We look for the pressure at which the Drude plasma energy of ZrN (rock salt) reaches 8.915 eV within 0.020 eV, and answer this with LDA calculations in FLEUR. A relaxation with PBEsol provides the crystal structures used here. The available settings are 0, 4, 8 and 16 GPa, and no others.

The search begins at 4 GPa, where the result is 9.011 eV. This lies above the target, and a single run does not show which way to go, so we make a second run at 8 GPa, which gives 9.104 eV. A straight line through the last two runs reaches the target at about -0.1 GPa. The nearest available setting is 0 GPa, and it gives 8.913 eV. This is close enough to the target of 8.915 eV, which ends the search after three runs.